Task: determine the thickness of a film with (11-20) faces for which the surface energy of AlBAsN (R3m) equals 1.211 J/m² to within 0.004 J/m², using PBEsol calculations in VASP 6.6.1. The runs are restricted to 4.9, 6.5, 8.1 and 9.8 Å, and no other settings are available.

Starting at 6.5 Å, the calculation gives 1.221 J/m². Since the result exceeds the target and one run gives no direction, we next try 4.9 Å and obtain 1.330 J/m². Since the last step went the wrong way, 8.1 Å, on the opposite side, is tried next, giving 1.211 J/m². That lies within the tolerance, and the search is complete after three runs.